Which biaxial strain in the (0001) plane brings the band gap of MgCN2 (R-3m) to 3.679 eV? We accept anything within 0.010 eV. To find out, we run PBE in SIESTA. The catch is that runs exist for -1.2, 0, +1.2 and +2.4 % and for nothing in between.

First try: −1.2 %. That gives 3.514 eV. At the extreme setting used first, the computed value is too low. The remaining settings lie on a single side, and 0 % is taken next. It gives 3.602 eV. Use the last two points for a linear estimate. That gives about +1.0 %. The available setting nearest to it is +1.2 %, with 3.683 eV. That is close enough to the target. The search took three runs.